At which strain along the line at right angles to a shortest lattice vector under uniaxial stress does the minimum direct gap of GeS (single layer) reach 1.411 eV, within 0.006 eV? We answer this with LDA calculations in PySCF 2.15.1. Before these calculations, we relax all crystal structures with PBEsol. Our setup supports runs at -0.8, 0, +0.8 and +1.6 % only.

The search begins at +1.6 %, with a result of 1.456 eV. An extreme setting gives the first value, and that value is too high. The search therefore continues on the one remaining side with +0.8 %, which returns 1.415 eV. The target of 1.411 eV is met within the tolerance, so no further run is needed.